# Screening of crystals of space group P6/mmm by density

Target: density of 8.30 g/cm³, within 0.60 g/cm³, among 11 crystals of space group P6/mmm. Method BLYP, program unnamed, one candidate per run. Candidates and their mean atomic masses, known in advance:

```
candidate  mean atomic mass (u)
Nb                        92.91
B                         10.81
Zn                        65.38
W                        183.84
Pd                       106.42
La                       138.91
Fe                        55.84
Sc                        44.96
Ta                       180.95
Re                       186.21
Ba                       137.33
```

The selection was guided by earlier results for crystals of space group P6/mmm, according to which those with a higher mean atomic mass mostly have a higher density.

The first candidate is Ta. Its density comes out as 15.60 g/cm³.

Above target, hence a candidate with a lower mean atomic mass: Pd (mean atomic mass 106.42 u) gives 10.56 g/cm³.

The target corresponds, by a straight line through the two latest results, to a mean atomic mass of about 73.00 u. Zn is closest at 65.38 u. It gives 6.14 g/cm³.

Linear estimate: mean atomic mass about 85.44 u. The closest remaining candidate is Nb, at 92.91 u. Result: 8.02 g/cm³.

With this result the search ends, since this crystal is the one being looked for.